## Screening crystals that contain chromium for a target formation energy

The search covers 15 crystals that contain chromium, and ends when a candidate with a formation energy of -1.841 eV/atom, within 0.090 eV/atom, is found. Each PBEsol calculation is done in VASP.

Each candidate's mean nearest-neighbour distance is already known from earlier work and is given in the table below.

```
candidate,mean nearest-neighbour distance (Å)
Cr3MoO8 (P2/m),1.89
Cr2SbTe (P-6m2),2.72
CrSbO3 (P4mm),1.97
CrSi2 (I4/mmm),2.45
Ta3Nb2CrN6 (P3),2.06
Cr3Fe3Sn2 (P-6m2),2.44
CrFeCo2N4 (Cm),1.79
TaCrN2 (Imm2),2.10
Ti3Cr2N5 (C2/m),2.05
Cr4AlPbC2 (P-6m2),2.17
MnCr3GaSn (P4mm),2.48
LiCrO2 (C2/m),2.00
CrAgS2 (C2/m),2.34
NbCrSi (P-62m),2.46
CrSnO4 (Cmmm),1.93
```

Candidates are picked using a trend seen in earlier results for crystals that contain chromium, where a larger mean nearest-neighbour distance mostly goes with a higher formation energy. Starting with Cr4AlPbC2, the result is 0.037 eV/atom. The value is above the target. The next candidate has a smaller mean nearest-neighbour distance: Cr3MoO8, at 1.89 Å, which gives -2.030 eV/atom. The last two results, joined by a straight line, reach the target at a mean nearest-neighbour distance of approximately 1.92 Å. The next candidate is therefore CrSnO4 (1.93 Å), giving -1.798 eV/atom. That matches the target of -1.841 eV/atom, and the search stops after three runs.